At what strain along [0001] under uniaxial stress does the volume per atom of CuAuSn2 (P3m1) reach 20.55 Å³, to within 0.02 Å³? Calculations with r2SCAN in VASP answer the question. Any answer has to come from a short list, since runs are available at -2, -1, 0, +1 and +2 % and nowhere in between.

The opening run is made at 0 % and returns 20.75 Å³.

So far the value is too high. Since stretching a crystal usually gives it more volume, the next setting to try is −2 %, which gives 20.56 Å³. This falls within the tolerance of the target, and the search ends after two runs.